We determine the shear strain between [1-100] and [11-20] for which the band gap of Si4SnC5 (P3m1) comes to 0.97 eV, within 0.01 eV, by a sequence of calculations with r2SCAN in VASP. Before these calculations, the structures were relaxed with PBE. At settings other than 0, +1.12, +2.25 and +3.38 %, no runs could be done.

At 0 %, the first calculation yields 1.16 eV. At the outermost setting the first result exceeds the target. The remaining candidates all lie on one side of it, so +1.12 % follows, with the result 1.07 eV.

A straight line through the last two runs reaches the target at about +2.4 %. The nearest available setting is +2.25 %, which gives 0.97 eV. Since this value satisfies the tolerance, the search terminates after three runs.